Which of 15 crystals of four elements has a volume per atom of 23.5 Å³, to within 0.7 Å³? To answer this, candidates are calculated one after another with MACE-MPA-0, using MACE.

The search can draw on the mean atomic mass, which is known for each candidate and listed below.

| candidate | mean atomic mass (u) |
|---|---|
| MgZn6CdO8 (Imm2) | 41 |
| NiPdRu2Si2 (P-6m2) | 71 |
| Sr2Pb2As3Cl3 (Cm) | 92 |
| TiSnPbC (Pmm2) | 96 |
| ZrHf2SiS8 (Cm) | 61 |
| Fe4Sb2TeSe (P-6m2) | 84 |
| Cd2Pb3Te4Se (R-3m) | 144 |
| Ba3SrCu4O8 (Cm) | 55 |
| LaSc2BO6 (R32) | 34 |
| ZnCdRh4O8 (F-43m) | 51 |
| MgTi2ZnO6 (Cm) | 28 |
| CsGaRe2O6 (P4/mmm) | 67 |
| LaZn2AsC (P4mm) | 71 |
| In4SbP2N (R3m) | 82 |
| Y2Pt2GeSn (P-4m2) | 127 |

Earlier results for crystals of four elements show that those with a higher mean atomic mass mostly have a larger volume per atom, and this guides the choice of candidates.

1. The first candidate is Fe4Sb2TeSe, whose volume per atom comes out as 17.1 Å³.
2. Since the value falls short of the target, the next candidate was chosen with a higher mean atomic mass. This is Y2Pt2GeSn, at 127 u, and the result was 23.8 Å³.

This identifies the crystal sought, and no further candidates need to be examined.